For SiSn3O8 (R-3), which share of Sn replaced by Hf gives a formation energy of -2.0970 eV/atom? A result within 0.0700 eV/atom counts. We find out with PBE in GPAW 26.7.0. Keep the available settings in mind. They are 0, 33.3, 66.7 and 100 %, and nothing in between.

The first try is at 66.7 %, and it gives -2.5858 eV/atom.

This is below the target. One point alone shows no direction, so we add a run at 100 %. It gives -3.0312 eV/atom.

Draw a straight line through the last two results. It hits the target near 30 %. We run at 33.3 %, the closest setting we have, and get -2.1389 eV/atom.

This is close enough to the target of -2.0970 eV/atom, and we stop after three runs.